Candidates come from a set of 12 films that contain titanium, and PBEsol calculations in VASP 6.6.1 give the density of states near the Fermi level of each in turn until one reaches 0.962 states/eV per atom, within 0.020 states/eV per atom.

Earlier calculations provide the following values of the mean nearest-neighbour distance for the candidates.

```json
[
  {"candidate": "TiVSi2(100)", "crystal structure": "–", "film": "7 Å, V at the surface", "mean nearest-neighbour distance (Å)": 2.5330},
  {"candidate": "ZrTiSi2(110)", "crystal structure": "Pmn2_1", "film": "9.7 Å", "mean nearest-neighbour distance (Å)": 2.5033},
  {"candidate": "TiNbO4(010)", "crystal structure": "Cmmm", "film": "13.5 Å", "mean nearest-neighbour distance (Å)": 1.9416},
  {"candidate": "TiTaMo2(010)", "crystal structure": "Imm2", "film": "8.9 Å", "mean nearest-neighbour distance (Å)": 2.6254},
  {"candidate": "Hf2TiN3(001)", "crystal structure": "Immm", "film": "18.7 Å", "mean nearest-neighbour distance (Å)": 2.1570},
  {"candidate": "Ti2N(100)", "crystal structure": "rutile", "film": "12.3 Å", "mean nearest-neighbour distance (Å)": 2.0392},
  {"candidate": "HfTiRuN3(010)", "crystal structure": "Imm2", "film": "4.1 Å", "mean nearest-neighbour distance (Å)": 2.0281},
  {"candidate": "TiAl2Co2(110)", "crystal structure": "I4mm", "film": "6.0 Å", "mean nearest-neighbour distance (Å)": 2.4065},
  {"candidate": "TiSiGe(010)", "crystal structure": "Fdd2", "film": "6.5 Å", "mean nearest-neighbour distance (Å)": 2.5907},
  {"candidate": "TiWSi2(010)", "crystal structure": "–", "film": "8 Å, W at the surface", "mean nearest-neighbour distance (Å)": 2.6175},
  {"candidate": "Sc3Ti2N5(001)", "crystal structure": "–", "film": "11 Å, Ti at the surface", "mean nearest-neighbour distance (Å)": 2.0843},
  {"candidate": "TiTaO4(010)", "crystal structure": "Cmmm", "film": "13.5 Å", "mean nearest-neighbour distance (Å)": 1.9603}
]
```

The choice follows a trend in earlier results for films that contain titanium: where the mean nearest-neighbour distance is larger, the density of states near the Fermi level is mostly higher as well. A calculation on HfTiRuN3(010) opens the search and returns 0.718 states/eV per atom. To bring the result up toward the target, we choose a larger mean nearest-neighbour distance: TiAl2Co2(110) with 2.4065 Å, giving 0.972 states/eV per atom. With this result, the crystal matches the target, and the search finishes.